For Fe2MoB4 (Immm), the biaxial strain in the (001) plane is adjusted until the maximum atomic spin moment comes to 1.34 μB, within 0.01 μB. The maximum atomic spin moment is calculated with r2SCAN in VASP. Runs are available only at -2, -1, 0, +1 and +2 %.

The first setting is -2 %. It gives 1.32 μB. The starting setting was the most extreme one available. Its value fell short of the target. Settings on the far side do not exist, so the search moved the other way. With 0 %, the value is 1.40 μB.

The target lies between the results at -2 % and 0 %. The next run is at -1 %, between them. It gives 1.34 μB. The target of 1.34 μB is reached within the tolerance. The search ends here after three runs.